## Biaxial strain in the (0001) plane required for a target in-plane stress in WMo3Se4S4 (P3m1)

A target in-plane stress of 5.38 GPa, with a tolerance of 0.60 GPa, is set for WMo3Se4S4 (P3m1). The required biaxial strain in the (0001) plane is located by calculations with PET-OMat-S+D3(BJ) in UPET. Calculations can be carried out at -2.4, -1.2, +1.2 and +2.4 % and at no other settings.

A value of 2.79 GPa results from the initial run at +1.2 %.

The value obtained so far is too low. Since more stretching needs more tensile stress, +2.4 % was run next, and 5.43 GPa was obtained. The tolerance is met, and the search is concluded after two runs.